**Searching among crystals of three elements for a given minimum direct gap**

The aim is to identify, among 11 crystals of three elements, one with a minimum direct gap of 2.56 eV within 0.09 eV, and to this end the candidates are calculated one at a time with r2SCAN in VASP 6.6.1.

As a starting point, the table below collects the formation energy of each candidate, as obtained in earlier calculations.

| candidate | formation energy (eV/atom) |
|---|---|
| Mg2SiO4 (spinel) | −3.08 |
| KGeI3 (R3m) | −0.97 |
| Ag3PS3 (R3c) | −0.17 |
| ScInN2 (Pmc2_1) | −1.02 |
| GaAgSe2 (P3m1) | −0.38 |
| In2B3P5 (Imm2) | −0.10 |
| FePI (Pmn2_1) | 0.09 |
| Si4PbC5 (Cm) | 0.08 |
| GeSiO3 (cubic perovskite) | −1.82 |
| TiPtSn (half-Heusler) | −0.94 |
| NaInS2 (R-3m) | −1.11 |

Among crystals of three elements, a higher formation energy has mostly gone together with a smaller minimum direct gap in earlier results, which provides a guide for the search.

Starting with KGeI3, the calculation gives a minimum direct gap of 1.18 eV. The result lies below the target, so the next candidate should have a lower formation energy. This is GeSiO3, whose formation energy is −1.82 eV/atom, and it yields 2.83 eV. The result lies above the target, so the next candidate should have a higher formation energy. This is NaInS2, whose formation energy is −1.11 eV/atom, and it yields 2.52 eV. The search therefore ends with this crystal, which matches the target of 2.56 eV after three runs.